Search over 10 crystals that contain oxygen for a density of 7.34 g/cm³ within 0.10 g/cm³. Method: MACE-MPA-0 in MACE 0.3.16, one candidate per run. Known mean atomic mass of each candidate:

| candidate | mean atomic mass (u) |
|---|---|
| Sr2ZnTeO6 (I4/m) | 46 |
| Na2NbSbO6 (P4/mmm) | 36 |
| TiGe2O6 (I4/mmm) | 32 |
| ScAgO2 (R-3m) | 46 |
| Na3TaNb2O9 (Amm2) | 39 |
| ZrHfNb2O8 (C222) | 49 |
| CuBiO2 (Pnma) | 76 |
| GeO2 (C222_1) | 35 |
| SrNdTaZnO6 (F-43m) | 57 |
| SrCuSO (Cmcm) | 50 |

For crystals that contain oxygen, earlier results link a higher mean atomic mass mostly to a higher density. The next candidate is picked accordingly. The first run, for CuBiO2, gives 8.41 g/cm³. Too high. Next is SrCuSO, whose mean atomic mass is lower (50 u). Result: 4.28 g/cm³. Below the target, so a higher mean atomic mass is needed: SrNdTaZnO6, at 57 u, gives 7.31 g/cm³. So this crystal is the one sought.